Using r2SCAN+rVV10 in the unnamed plane-wave code, we calculate the band gap of 9 crystals that contain manganese one by one until we find a band gap of 0.55 eV within 0.08 eV. Keep in mind that the geometries come from a PBEsol relaxation carried out beforehand.

Below is the mean atomic mass of each candidate, known before the search starts.

| candidate | mean atomic mass (u) |
|---|---|
| MnNiC2O6 (R-3) | 23.4 |
| MnFeNi6 (Cmmm) | 57.9 |
| Li2MnCl4 (Cmmm) | 30.1 |
| MnCoC2O6 (R-3) | 23.4 |
| NbVMn2O7 (Cm) | 33.2 |
| Mn3Ni2Si (Fd-3m) | 51.7 |
| Ti2MnFeO6 (R3) | 30.3 |
| MnFe4Pt5 (P2/m) | 125.4 |
| MnFe3CoNi3 (Amm2) | 57.2 |

In earlier work on crystals that contain manganese, crystals with a higher mean atomic mass mostly had a smaller band gap. We rely on this trend, within crystals that contain manganese, to pick the next candidate. Our first candidate, MnCoC2O6, gives 1.18 eV. The value exceeds the target. Next is NbVMn2O7, with a higher mean atomic mass, namely 33.2 u. The calculation gives 0.68 eV. That is too high, so the next candidate has a higher mean atomic mass: Mn3Ni2Si, with 51.7 u. It gives 0.00 eV. So the search finds nothing. Taken together, the results and the search rule say the mean atomic mass of the wanted crystal should lie between 33.2 u and 51.7 u. When we check the candidates still left, none lies in that range. For the record, the best result was 0.68 eV, for NbVMn2O7.